At which share of Ga replaced by B does the lattice parameter c of AlGa3In2As6 (Cm) reach 11.2589 Å, within 0.0300 Å? Calculations with PET-MAD-S 1.6 in UPET answer this. Only the settings 0, 33.3, 66.7 and 100 % are available for calculation.

The first run, at 100 %, gives 11.0465 Å. No setting lies past the first one, and that first run gives a value that is too low. The search therefore turns to the remaining side and tries 66.7 %, which produces 11.2684 Å. The value falls inside the tolerance around the target, which ends the search after two runs.